The thickness of a film with (100) faces at which the work function of Co2C (Pnnm) reaches 4.801 eV, within 0.005 eV, is sought here by calculations with PBEsol in VASP. The settings considered here are restricted to 4.3, 6.4, 8.6 and 10.7 Å.

At 4.3 Å, a value of 4.866 eV is obtained. The first calculation used the setting at one end of the range and gave a value above the target. The search was accordingly restricted to the remaining side, where 6.4 Å yielded 4.816 eV. Although the value moved toward the target, it did not reach it, and the search is continued at 8.6 Å, which gives 4.799 eV. This lies within the tolerance, and the search was concluded after three runs.